**Search among crystals of space group Cm for a wanted density of states near the Fermi level**

One candidate at a time, the density of states near the Fermi level is calculated with WC in GPAW until one of 8 crystals of space group Cm gives 0.23 states/eV per atom within 0.01 states/eV per atom. Geometries come from an earlier relaxation with PBE. The table gives the known mean atomic mass of each candidate.

```
candidate,mean atomic mass (u)
GePb3C6,76.6
Ni3Au2Sb2,116.2
GeSn3C6,50.1
In2Ni3Au2,114.2
Ni3Au2Sn2,115.3
Zr3HfC2N2,63.0
Si3GeC6,22.9
Al3Co2Ag,51.1
```

Guide for the search: in crystals of space group Cm, earlier results pair a higher mean atomic mass mostly with a higher density of states near the Fermi level.

For Ni3Au2Sb2, calculated first, the result is 0.58 states/eV per atom. Since the value is above the target, Al3Co2Ag follows, with its lower mean atomic mass of 51.1 u. It gives 0.55 states/eV per atom. A lower mean atomic mass should lower the result. Candidate Si3GeC6 (22.9 u) gives 0.16 states/eV per atom. Being below the target, this result points to a crystal with a higher mean atomic mass. GeSn3C6, whose mean atomic mass is 50.1 u, gives 0.23 states/eV per atom. That matches the target within tolerance. The search ends with this crystal.